Our task is to find the thickness of a film with (110) faces at which GaAlSb2 (I-42d) has an ionisation energy of 5.06 eV, within 0.01 eV. We shall do this by running HSE06 calculations in VASP 6.6.1. We are limited to a fixed set of settings here, namely 4.3, 8.7, 13 and 17.4 Å, so no other values can be chosen.

A first run at 13 Å returns 5.03 eV. The value is too low, but with only one run we do not yet know which direction to take. A second run at 4.3 Å gives 5.38 eV. Since the target falls between the values at 4.3 Å and 13 Å, the next run is at 8.7 Å, in between. This gives 5.06 eV. This is within the tolerance, so the search ends here.